**Finding the share of N replaced by C that gives Zr3Hf2N5 (C2/m) a chosen lattice parameter a**

For Zr3Hf2N5 (C2/m), we search for the share of N replaced by C that brings the lattice parameter a to 10.7627 Å, allowing a deviation of 0.0010 Å. All runs use PBE in VASP 6.6.1. Only the following settings are available for runs: 0, 6.67, 10 and 20 %.

We begin at 20 % and obtain 10.8043 Å. The result at the extreme setting exceeds the target, which leaves settings on a single side. Of these, 6.67 % is the next to run, and it returns 10.7658 Å. We moved in the right direction, but not far enough. The next run, at 0 %, gives 10.7630 Å. The value falls within the tolerance, so no further runs are needed. In all, the search took three runs.

The table below lists every run described above, in the order in which it was carried out.

| share replaced (%) | a (Å) |
|---|---|
| 20 | 10.8043 |
| 6.67 | 10.7658 |
| 0 | 10.7630 |